To find the biaxial strain in the (100) plane that gives KLaNb2O6 (P4/mmm) an in-plane stress of −3.705 GPa (within 0.400 GPa), I ran MACE with MACE-MPA-0 at several settings. Keep in mind that the settings are limited to -1, -0.5, +0.5 and +1 %.

First I tried +1 %. The result was 3.372 GPa. So far the value is too high. Since more stretching needs more tensile stress, the next setting should be −0.5 %. It gives −1.848 GPa. Drawing a straight line through the last two points gives about −1.03 %. The closest I could run was −1 %, which gave −3.832 GPa. This lies within the tolerance of the target. The search took three runs.